Control of the density of BaSrTi2Se6 (P4/mmm) through the pressure

This section determines the pressure at which BaSrTi2Se6 (P4/mmm) has a density of 5.43 g/cm³, to within 0.03 g/cm³, using PBE calculations in VASP. Only a fixed set of settings could be run, namely 0, 2, 4 and 8 GPa.

I began at 0 GPa, which gave 5.11 g/cm³.

It is known that pressure raises the density. Because the current value was too low, this pointed to 4 GPa as the next setting, and the run there gave 5.42 g/cm³. The result meets the target of 5.43 g/cm³ within the tolerance, which ended the search after two runs.